We look for the pressure at which Na (bcc) has a Fermi velocity of 11.099 ×10⁵ m/s (to within 0.070 ×10⁵ m/s), using revTPSS in VASP. Runs can be performed at 0, 2, 4, 6 and 8 GPa, but not at any intermediate setting.

The first calculation, at 0 GPa, yields 10.581 ×10⁵ m/s. Our first choice was an extreme setting, and its result was too low. All remaining candidates therefore lie on one side, and 2 GPa comes next, with a result of 10.946 ×10⁵ m/s.

Not far enough yet. Continuing to 4 GPa gives 11.278 ×10⁵ m/s. The search ends without a match. Results for 2 GPa and 4 GPa, two adjacent settings, enclose 11.099 ×10⁵ m/s but both miss the tolerance. We report 2 GPa, at 10.946 ×10⁵ m/s, as the closest, and estimate from a straight line that the target would be reached at about 2.9 GPa.

For reference, all of these runs are collected below in the order they were carried out.

```
pressure (GPa)  mean Fermi velocity (×10⁵ m/s)
0                                       10.581
2                                       10.946
4                                       11.278
```